**A screen of point defects in crystals that contain lithium by defect formation energy**

To find a crystal with a defect formation energy of 4.797 eV, within 0.200 eV, candidates from a set of 11 point defects in crystals that contain lithium are calculated one by one. The calculations use PBE in VASP 6.6.1. The table below lists the maximum shift of a host atom of each candidate, taken from earlier calculations.

```
candidate,crystal structure,defect,max. shift of a host atom (Å)
Li2VAlO4,P2/m,"Li-on-Al antisite, cell of 32 atoms",0.173
LiNbMnO4,P4_322,"Li vacancy, cell of 27 atoms",0.228
Li2ZrTeO6,R3,"Zr vacancy, cell of 39 atoms",2.441
Li,bcc,"Li vacancy, cell of 31 atoms",0.176
Li3As,P6/mmm,"Li vacancy (6-fold site), cell of 31 atoms",0.288
LiHg,CsCl type,"Li vacancy, cell of 31 atoms",0.068
LiHg3,P6_3/mmc,"Hg vacancy, cell of 23 atoms",0.343
LiPd2Sb,Heusler,"Li-on-Pd antisite, cell of 32 atoms",0.033
LiHO,–,"Li vacancy, sheet, cell of 23 atoms",1.332
LiIO3,P6_3,"Li vacancy, cell of 29 atoms",0.532
Li2Zn,R3m,"Li vacancy (site 1 of 2), cell of 26 atoms",0.096
```

Among point defects in crystals that contain lithium, earlier results suggest that a larger maximum shift of a host atom mostly goes with a higher defect formation energy. The search uses this to choose the next candidate. The Li-on-Al antisite in Li2VAlO4 is calculated first, with a result of 0.848 eV. That is below the target. The next candidate therefore has a larger maximum shift of a host atom: the Li vacancy in LiIO3, at 0.532 Å, which gives 4.875 eV. At 4.875 eV, the value for the Li vacancy in LiIO3 is close enough to 4.797 eV, and the search stops after two runs.